**Finding the biaxial strain in the (001) plane that gives TiPd2IrSi4 (Pm) its target strain normal to the plane**

At which biaxial strain in the (001) plane does the strain normal to the plane of TiPd2IrSi4 (Pm) hit 1.0 %, within 0.2 %? We find out by running PBEsol calculations in VASP. The choice is restricted to the settings we can actually run, which are -2, -1, +1 and +2 %.

Our first run is at +1 %. It comes out at -1.1 %.

So far the result is too low. We know that a crystal that is stretched in a plane usually gets thinner across it, so that points to -1 % as the next setting. It gives 1.1 %.

That is inside the tolerance, so the search stops here after two runs.

An interpolation between the runs gives about -0.91 % as the setting for exactly 1.0 %.